Finding the uniaxial strain along z that gives TiC (rock salt) the wanted volume per atom

The goal is to find the uniaxial strain along z at which the volume per atom for TiC (rock salt) comes to 10.29 Å³, within 0.02 Å³. I ran r2SCAN calculations in the unnamed code at several settings. The calculations can only be done at 0, +0.5, +1, +1.5, +2, +2.5 and +3 %. Any answer has to come from that set.

Starting at 0 %, the result is 10.13 Å³.

The value so far is too low. Since stretching a crystal usually gives it more volume, the next setting to try is +1 %, which gave 10.23 Å³.

Going by a straight line through the previous two points, the target should be near +1.60 %. At +1.5 %, the nearest setting on offer, the result is 10.28 Å³.

That's within the tolerance, so the search is done.